### Search among crystals that contain rhodium for a set volume per atom

The task is to find a volume per atom of 10.3 Å³, within 0.2 Å³, among 10 crystals that contain rhodium. Candidates are calculated one at a time using PET-OMat-S in UPET 0.3.1.

We start from the mean atomic mass of each candidate, already available and shown below.

| candidate | structure | mean atomic mass (u) |
|---|---|---|
| RhB | NiAs type | 57 |
| Rh6SiGe | P4/mmm | 90 |
| Li2CoRhO4 | C2/m | 30 |
| NiRhRu | P3m1 | 88 |
| Co2NiRh | P4/mmm | 70 |
| NiCuRh | Fmm2 | 75 |
| FeRh | CsCl type | 79 |
| Co2RhIr | Pmm2 | 103 |
| Rh5Ru | C2/m | 103 |
| ZnRhIrGe | F-43m | 108 |

Earlier results for crystals that contain rhodium show that those with a higher mean atomic mass mostly have a larger volume per atom. This guides the choice of candidates. The first candidate is Li2CoRhO4, and its volume per atom comes out as 8.9 Å³. This is too low, so the next candidate has a higher mean atomic mass: Co2NiRh, with 70 u. It gives 11.8 Å³. A linear estimate from the last two results gives a mean atomic mass of about 49 u. The closest remaining candidate is RhB, at 57 u, which yields 10.2 Å³. That meets the target of 10.3 Å³ within the tolerance. The search ends here, after three runs.